# Target density for SiSn (P3m1): search over the biaxial strain in the (11-20) plane

The aim is to find the biaxial strain in the (11-20) plane at which SiSn (P3m1) has a density of 4.385 g/cm³, to within 0.009 g/cm³. Calculations use GFN1-xTB in tblite. The choice of setting is limited to -2, -1, 0, +1 and +2 %.

We start at 0 %. The result is 4.476 g/cm³.

The value so far is too high. Since stretching a crystal usually lowers its density, the next setting is +2 %. It gives 4.382 g/cm³.

The result meets the target of 4.385 g/cm³ within the tolerance. The search ends after two runs.

For exactly 4.385 g/cm³, interpolation between runs gives a setting of about +1.94 %.